The question here is which of 12 crystals that contain scandium has a volume per atom of 22.47 Å³, within 0.60 Å³. The volume per atom is calculated for one candidate at a time with PBEsol in CP2K 2026.2. The following table lists the known mean atomic mass of each candidate.

| candidate | structure | mean atomic mass (u) |
|---|---|---|
| ScPd | CsCl type | 75.7 |
| Y2Sc2AlN5 | R3m | 36.5 |
| LuScS3 | R-3c | 63.2 |
| La2ScAlO6 | Cm | 44.6 |
| ScNbPb4 | I422 | 161.1 |
| ScBP2 | C2/m | 29.4 |
| ScAlN2 | P4/mmm | 25.0 |
| ScGaAsP | R3m | 55.1 |
| LaScAl4 | F-43m | 48.6 |
| RbScHf2O6 | P4/mmm | 58.3 |
| ScAl2GaN4 | Cm | 28.1 |
| LaScAl2O6 | Imm2 | 33.4 |

Since, among crystals that contain scandium, the volume per atom has mostly been larger where the mean atomic mass is higher, the workflow takes this into account when choosing the next candidate. The first candidate is RbScHf2O6, whose volume per atom comes out as 14.65 Å³. With the last result too low, LuScS3 is chosen next for its higher mean atomic mass of 63.2 u. Its calculation gives 22.74 Å³. Since the result lies within the tolerance around the target of 22.47 Å³, this crystal is the one sought, and the search is complete.